### Maximum zone-centre phonon frequency without LO shift of crystals of space group C2/m: search for a target value

Which of 9 crystals of space group C2/m has a maximum zone-centre phonon frequency without LO shift of 279 cm⁻¹ within 30 cm⁻¹? Candidates are calculated one after the other with SevenNet-0+D3(BJ) in SevenNet 0.13.0. Values of volume per atom for each candidate, from earlier calculations, are listed below.

```
candidate  volume per atom (Å³)
V4Cu2O11                 11.164
Sr2CdTeO6                13.964
Zr2HfSiO8                11.589
AlSe                     24.990
BiSbTeSe2                28.937
Na2CeYSe4                25.560
Sr2ScTaO6                13.199
AlInSi2O7                10.845
InSe                     25.497
```

Among crystals of space group C2/m, a larger volume per atom has mostly been found together with a lower maximum zone-centre phonon frequency without LO shift in earlier results. This trend is used to select candidates. The first candidate is BiSbTeSe2. Its maximum zone-centre phonon frequency without LO shift comes out as 174 cm⁻¹. Too low. Moving to a smaller volume per atom, the next run is Na2CeYSe4 (volume per atom 25.560 Å³), with a result of 184 cm⁻¹. Below target. Next is AlSe, with a smaller volume per atom (24.990 Å³). Result: 443 cm⁻¹. Above target. Next is InSe, with a larger volume per atom (25.497 Å³). Result: 219 cm⁻¹. Search status: closed, no match. Expected volume per atom of the wanted crystal: 24.990 Å³ to 25.497 Å³, as inferred from the completed runs and the search rule. Untried candidates in this interval: none. Closest result: InSe, with 219 cm⁻¹.